This search looked for the pressure that brought the lattice parameter c of Co3IrMo4 (Pmm2) to 4.659 Å, with a tolerance of 0.002 Å, using PET-OMat-S in UPET. The workflow allowed runs at 0, 2, 4 and 6 GPa and at no other settings.

At 0 GPa, the first run gave 4.670 Å. The run left the value too high. As pressure usually shortens the lattice parameters, the setting was moved to 2 GPa, and the result was 4.658 Å. The result lay close enough to the target of 4.659 Å, so the search stopped here.